The aim here is to find the pressure that gives ZrReTe2S2 (P-6m2) a density of 7.36 g/cm³, within 0.02 g/cm³. All runs use r2SCAN+D3(BJ), in GPAW. The available runs are limited to 0, 0.5, 1, 1.5 and 2 GPa.

At 0 GPa, the first run gives 7.26 g/cm³.

The next run uses 1 GPa and gives 7.46 g/cm³. This choice follows from the last result, which was too low, and from the fact that pressure raises the density.

A straight line through the last two points crosses the target at about 0.50 GPa. The run at 0.5 GPa, the nearest setting, gives 7.37 g/cm³.

That is within the tolerance, so no further run is needed.